At which share of As replaced by P does the lattice parameter c of ZnInAsTe (R3m) reach 7.3294 Å, within 0.0060 Å? Calculations with PBEsol in the unnamed plane-wave code answer this. We can run at 0, 33.3, 66.7 and 100 % and at no other setting.

Starting at 33.3 %, we obtain 7.4113 Å. This exceeds the target, but a single run cannot show the direction. At 66.7 %, the second run yields 7.3706 Å. The step helped but fell short. A run further on, at 100 %, gives 7.3320 Å. This lies close enough to the target of 7.3294 Å, and the search is complete after three runs.